### Reaching a target effective hole mass for MoS3 (Pnma) by adjusting the biaxial strain in the (001) plane

The target is an effective hole mass of 1.063 mₑ for MoS3 (Pnma). A deviation of up to 0.010 mₑ is acceptable. We change the biaxial strain in the (001) plane and calculate with rev-vdW-DF2 in VASP. Only the following settings can be chosen for a run: -1.2, 0, +1.2 and +2.4 %.

Let us start with 0 %. The result is 0.932 mₑ.

The value falls short of the target. To learn which way to go, we need another point. At +2.4 % we obtain 1.061 mₑ. This is within the tolerance. So the search stops here.